Using r2SCAN+rVV10 in the unnamed plane-wave code, we search for the shear strain between [001] and [100] at which the maximum zone-centre phonon frequency without LO shift of BN (Fmm2) comes to 1401 cm⁻¹, allowing a deviation of 2 cm⁻¹. We can run the calculation only at 0, +2.25, +4.5 and +6.75 %.

The first run, at 0 %, gives 1373 cm⁻¹.

With the first run at the outermost setting and its value too low, all remaining settings lie on a single side. The calculation therefore continues with +4.5 %, which yields 1401 cm⁻¹. That meets the target: at +4.5 % the value is 1401 cm⁻¹, after two runs.